**Finding the strain along [001] under uniaxial stress that gives GeS (Pnma) a chosen volume per atom**

We want to find the strain along [001] under uniaxial stress at which GeS (Pnma) has a volume per atom of 22.008 Å³, give or take 0.020 Å³. To do so, we run calculations with rVV10 in the unnamed code. Only the following settings can be computed: -1.6, -0.8, 0, +0.8 and +1.6 %.

A first calculation at 0 % yields 22.155 Å³. The value so far is too high. Since stretching a crystal usually gives it more volume, the next setting to try is -0.8 %, on the side this points to. It gives 22.092 Å³. Following a straight line through the latest two runs leads to roughly -1.87 %. At -1.6 %, the closest setting, the value is 22.015 Å³. The value now falls within the accepted range around the target, so the search is complete after three runs.